Which of 10 crystals of space group Pbam has a volume per atom of 10.4 Å³, within 0.8 Å³? The volume per atom is calculated with PBE in VASP for one candidate at a time.

For all candidates, the mean atomic mass is already available, as listed below.

```
candidate  mean atomic mass (u)
DyVC4                      43.6
Ca5Fe2Ge2                  50.8
Y2CrB6C4                   26.4
NdFeB3C                    40.8
SmMnC4                     42.2
Ca5Fe2As6                  58.6
Ca5Mn2Bi6                 120.3
Ca5Mn2Sb6                  80.1
TmFeB4                     44.7
ErVB4                      43.6
```

Among crystals of space group Pbam, a higher mean atomic mass mostly goes with a larger volume per atom, according to earlier results. The search makes use of this.

The first candidate is Ca5Fe2Ge2, with a volume per atom of 24.7 Å³. To bring the value down, the next candidate is Y2CrB6C4, with a lower mean atomic mass of 26.4 u. Its result is 9.3 Å³. The result lies below the target. The search therefore moves to NdFeB3C, whose mean atomic mass is higher at 40.8 u, and obtains 10.0 Å³. The crystal therefore meets the requirement, and no further candidate is examined.